Which of 11 crystals that contain zirconium reaches a formation energy of -1.3369 eV/atom within 0.1000 eV/atom? I address this with MACE-MPA-0 calculations in MACE, one candidate after another. For each candidate, earlier calculations provide the mean nearest-neighbour distance, which I list below.

| candidate | structure | mean nearest-neighbour distance (Å) |
|---|---|---|
| ZrHfO4 | P-4m2 | 2.075 |
| SrZrO3 | R-3c | 2.206 |
| Zr3CrN4 | R-3m | 2.225 |
| Zr3Ta4C7 | R3m | 2.265 |
| BaSr2Zr3O9 | P-3m1 | 2.265 |
| MgZrO3 | I4/mcm | 2.136 |
| ZrNb2CN2 | I4/mmm | 2.228 |
| ZrNbSi2 | Pmmm | 2.664 |
| Ba4Zr2HfSnO12 | P4/mmm | 2.276 |
| NaScZr2O6 | Fm-3m | 2.244 |
| ZrPbSe3 | P4mm | 2.652 |

Earlier results for crystals that contain zirconium show that those with a larger mean nearest-neighbour distance mostly have a higher formation energy. I use this trend to guide the choice of the next candidate. I begin with SrZrO3 and find a formation energy of -3.3982 eV/atom. With the result below the target, I move to ZrPbSe3, whose mean nearest-neighbour distance of 2.652 Å is larger. The calculation gives -0.8623 eV/atom. Too high. A crystal with a smaller mean nearest-neighbour distance comes next, namely Zr3Ta4C7 at 2.265 Å, which gives -0.7752 eV/atom. Contrary to the rule of thumb, Zr3Ta4C7 lies further from the target, which shows that the mean nearest-neighbour distance alone does not decide the outcome. Since the value is too high, the next candidate should have a smaller mean nearest-neighbour distance. I take Zr3CrN4 (2.225 Å), which yields -1.3747 eV/atom. This crystal matches the target of -1.3369 eV/atom within the tolerance, so it is the one I was looking for. The search took four runs.